### Matching a set effective electron mass within a group of crystals that contain phosphorus

This search covers 8 crystals that contain phosphorus. The goal is an effective electron mass of 0.303 mₑ, within 0.006 mₑ. Candidates are calculated one at a time with TASK in GPAW 26.7.0. Structure relaxation was done separately, with HSE06. The band gap of each candidate was calculated earlier. The next table gives these values.

\begin{tabular}{lr}
\hline
candidate & band gap (eV) \\
\hline
Cu3P (ReO3 type) & 0.9 \\
Ag3P (ReO3 type) & 2.1 \\
CdSiP2 (I-42d) & 2.1 \\
MgPbP2 (I-42d) & 1.3 \\
Na3P (ReO3 type) & 1.8 \\
CaMgPb2P4 (I-4) & 1.3 \\
KMg4As2P (P4/mmm) & 2.2 \\
InP (zinc blende) & 1.8 \\
\hline
\end{tabular}

Earlier data on crystals that contain phosphorus help here. In these, the effective electron mass is mostly larger where the band gap is larger. This tells us which candidate to try.

We begin with InP, which gives 0.112 mₑ. We are below the target. Next is Ag3P, with a larger band gap of 2.1 eV. Its result is 0.304 mₑ. The result is close enough to the target. This crystal is the answer.